### Pressure as a means of setting the mean nearest-neighbour distance of MgTiO3 (R-3c)

The aim is to find, by calculation with PBEsol in VASP, the pressure for which the mean nearest-neighbour distance of MgTiO3 (R-3c) equals 1.92 Å within 0.01 Å. Calculations are available at 0, 3, 6 and 12 GPa and at no other settings.

The search opens with a run at 6 GPa, which gives 1.94 Å. With the current result too high, the next step follows from the fact that pressure usually brings the atoms closer together. That step is 12 GPa, and its value is 1.92 Å. This lies within the tolerance of the target, and the search ends after two runs.